The aim is to determine at which strain along [110] under uniaxial stress the transverse strain of Al7NiPt2Ru4 (P4mm) reaches 0.44 %, within 0.07 %. This is addressed with calculations at the PBEsol level in VASP 6.6.1. Calculations are available only at -2.4, -1.2, +1.2 and +2.4 %.

The first run, at -2.4 %, gives 0.65 %. So far the result is too high. It is known that a crystal that is stretched in one direction usually shrinks across it. The search therefore moves to +1.2 %, and the result there is -0.29 %. A straight line through the last two runs reaches the target at about -1.6 %. The nearest available setting lies at -1.2 %, where the result is 0.32 %. The search ends without a setting that satisfies the tolerance. Settings -2.4 % and -1.2 % are neighbours, and the target of 0.44 % lies between their results. Of these, -1.2 % comes closest, at 0.32 %. Interpolating linearly, the target would be reached near -1.6 %.